The task is to find the pressure that gives ZnS (P6_3mc) a change in volume per atom of -5.8 %, to within 0.3 %. The change in volume per atom is calculated with LDA in SIESTA. The available runs are limited to 2, 4, 6 and 8 GPa.

A first calculation at 4 GPa gives -4.1 %. The value exceeds the target. To learn the direction, we try 6 GPa, which gives -5.9 %.

With this result the target is met within the tolerance. In total the search took two runs. Interpolation puts the setting for exactly -5.8 % at about 5.89 GPa.